## Which of the crystals that contain aluminium has the wanted minimum direct gap

LDA calculations in CP2K 2026.2 are run one candidate at a time to find which of 10 crystals that contain aluminium has a minimum direct gap of 0.9 eV, within 0.1 eV. The table below lists the volume per atom of each candidate, taken from earlier calculations.

| candidate | structure | volume per atom (Å³) |
|---|---|---|
| Al5Sb2As2P | Cm | 24.06 |
| AlGa3P4 | P3m1 | 19.79 |
| Y2AlInN4 | P2/m | 12.12 |
| ScAlBi2O6 | P-6m2 | 13.42 |
| Al2GaInP4 | I-42m | 21.01 |
| Al5InAs2P4 | Cm | 21.51 |
| Al3Ga2As5 | C2 | 22.28 |
| AlSbTeSe2 | R3m | 24.97 |
| Al6SbAs5 | P3m1 | 23.28 |
| ScAlGaInN4 | Cm | 10.16 |

Guiding the choice here is a trend from earlier results for crystals that contain aluminium, in which a larger volume per atom mostly comes with a smaller minimum direct gap. The first candidate is AlSbTeSe2, with a minimum direct gap of 0.5 eV. Too low. Next comes AlGa3P4, whose volume per atom is smaller at 19.79 Å³, and it gives 1.4 eV. Using a straight line through the last two results, the target volume per atom is about 22.67 Å³. Among the remaining candidates Al3Ga2As5 is closest, at 22.28 Å³, and yields 1.4 eV. Since the result is too high, Al5Sb2As2P is chosen for its larger volume per atom (24.06 Å³). It gives 0.9 eV. Here the result falls within the tolerance, identifying this crystal as the one looked for.